Biaxial strain in the (001) plane as a route to a target strain normal to the plane in TaWC2 (P4/mmm)

To find the biaxial strain in the (001) plane that brings the strain normal to the plane of TaWC2 (P4/mmm) to 0.541 % within 0.080 %, runs with PET-OMAD-S in UPET 0.3.1 are made at several settings. Runs could be performed at -1.5, -0.75, +0.75 and +1.5 % and at no other settings.

The search begins at -1.5 %, which gives 0.784 %.

The value so far was too high. Since a crystal that is stretched in a plane usually gets thinner across it, the next run moved to +0.75 %, which gave -0.368 %.

A straight line through the last two runs reaches the target at about -1.03 %. The nearest available setting is -0.75 %, which gives 0.386 %.

For the neighbouring settings -1.5 % and -0.75 %, the results fall on either side of 0.541 % and both lie outside the tolerance. -0.75 % is the closer, with 0.386 %. A straight line between the two results meets the target at about -1.04 %.